# Strain along [110] under uniaxial stress required for a given density of HfSnO4 (P-42_1m)

For HfSnO4 (P-42_1m), the strain along [110] under uniaxial stress is varied until the density equals 8.04 g/cm³ within 0.02 g/cm³. Each run uses PBEsol in VASP. Runs are possible only at the following settings: -3, -1.5, 0, +1.5 and +3 %.

The first run, at 0 %, gives 8.12 g/cm³.

+1.5 % is chosen next because the value so far is too high and stretching a crystal usually lowers its density. It gives 8.03 g/cm³. This meets the target of 8.04 g/cm³ within the tolerance, and the search is complete after two runs.